Picking a crystal by its bulk modulus from crystals of space group Cm that contain nitrogen

To find which of 14 crystals of space group Cm that contain nitrogen has a bulk modulus of 269.6 GPa, within 6.0 GPa, we run PET-OMat-S calculations in UPET 0.3.1 on one candidate at a time. Each candidate's volume per atom is known from earlier calculations and is shown below.

```
candidate   volume per atom (Å³)
YScGaN3                    12.31
Zr2Hf4CN5                  11.98
NaLiSi4N6                  10.40
Al3Ga3P2N4                 13.85
Hf5P2CN2                   14.45
YSc3GaN5                   11.96
Y2Sc3AlN6                  12.29
TaNb3C2N2                  13.05
Zr5Hf2CN6                  12.14
Al3Ga3AsN5                 12.76
TiTa5C2N4                  11.62
YInB2N4                    12.82
HfSi3Ge2N8                  9.95
B4PN3                       7.30
```

We can use a trend from earlier results: in crystals of space group Cm that contain nitrogen, a larger volume per atom usually comes with a lower bulk modulus. The calculation for Zr2Hf4CN5, the first candidate, gives 242.4 GPa. Too low. We pick a crystal with a smaller volume per atom, NaLiSi4N6 (10.40 Å³), and get 167.1 GPa. The result for NaLiSi4N6 moved away from the target, against the rule of thumb, so volume per atom is not all that counts. We continue the search. Since the value is too low, the next candidate has a smaller volume per atom: B4PN3 with 7.30 Å³, giving 273.8 GPa. This crystal meets the target within the tolerance, and the search ends after three runs.